Finding the biaxial strain in the (111) plane at which SrTiO3 (cubic perovskite) reaches a target density

The aim here is to find the biaxial strain in the (111) plane at which the density of SrTiO3 (cubic perovskite) equals 5.005 g/cm³ to within 0.010 g/cm³. The calculations use PET-MAD-S 1.6 as implemented in UPET 0.3.1. Calculations are available only at -1, 0, +1 and +2 %.

The initial run is made at 0 % and gives 5.113 g/cm³. So far the value is too high. It is known that stretching a crystal usually lowers its density. The next run accordingly used +1 % and obtained 5.042 g/cm³. The direction was right, but the step fell short, so the search proceeds to +2 %. The result is 4.972 g/cm³. Between +1 % and +2 % no further setting is available, and neither of their results lies within the tolerance of the target value. The target, 5.005 g/cm³, would be reached at about +1.5 % on a straight line between them. The closest result is that of +2 %, 4.972 g/cm³.